To find the strain along [001] under uniaxial stress that brings the volume per atom of Li6BrClO2 (P4/mmm) to 12.24 Å³ (within 0.01 Å³), I ran a series of PBE calculations with ABINIT 10.8.3. You can't pick an arbitrary value here. Runs are possible only at 0, +1.2, +2.4 and +3.6 %.

At +2.4 % the result is 12.33 Å³. The value so far is too high. Since stretching a crystal usually gives it more volume, the next setting to try is +1.2 %, and that gives 12.26 Å³. That step went the right way but not far enough, so the next run is further on, at 0 %. It gives 12.20 Å³. No setting hits the target. The neighbouring settings 0 % and +1.2 % give results on either side of 12.24 Å³, but neither is within the tolerance. The closer one is +1.2 %, with 12.26 Å³. A straight line between the two results reaches 12.24 Å³ at about +0.8 %.